We want the share of Si replaced by Sn that brings the lattice parameter a of Si3Ge3N8 (P-6) to 8.217 Å, allowing 0.030 Å either way. Calculations with PBE in the unnamed code settle this. The workflow supports runs at 0, 33.3, 66.7 and 100 % and at no other settings.

The first run, at 0 %, gives 7.891 Å. A first run at the outermost setting gave a value that was too low. The only way to go from there is toward the other end, so we tried 33.3 % next and got 8.136 Å. The direction was right, the distance too short. A run further along at 100 % gives 8.515 Å. The runs at 33.3 % and 100 % fall on either side of the target, so we go to 66.7 % in between and obtain 8.231 Å. That is inside the tolerance for a target of 8.217 Å, so we stop after four runs.